### Candidates among crystals of three elements for a chosen bulk modulus

Which of 11 crystals of three elements has a bulk modulus of 178 GPa, to within 6 GPa? Each candidate is calculated in turn with PBE in the unnamed plane-wave code.

The candidates and their volume per atom, taken from earlier calculations, are shown below.

```
candidate         structure  volume per atom (Å³)
LiGeN                P6_3mc                  12.4
LaAlO3     cubic perovskite                  11.1
SrVO3      cubic perovskite                  11.5
MgAl2O4              spinel                   9.7
CuInS2         chalcopyrite                  21.8
HfSiO4             I4_1/amd                  11.1
BaSnO3     cubic perovskite                  14.6
CsSnI3     cubic perovskite                  49.3
In3SbTe2               Immm                  30.2
BaZrO3     cubic perovskite                  15.1
ZnSnP2                I-42d                  23.2
```

Earlier results for crystals of three elements show that those with a larger volume per atom mostly have a lower bulk modulus, which guides the choice of candidate.

1. Starting with LiGeN, the result is 65 GPa.
2. As the result is too low, the search moves to a smaller volume per atom, choosing LaAlO3 (11.1 Å³). This gives 192 GPa.
3. As the result is too high, the search moves to a larger volume per atom, choosing SrVO3 (11.5 Å³). This gives 181 GPa.

This is the crystal that matches 178 GPa, so the search finishes here.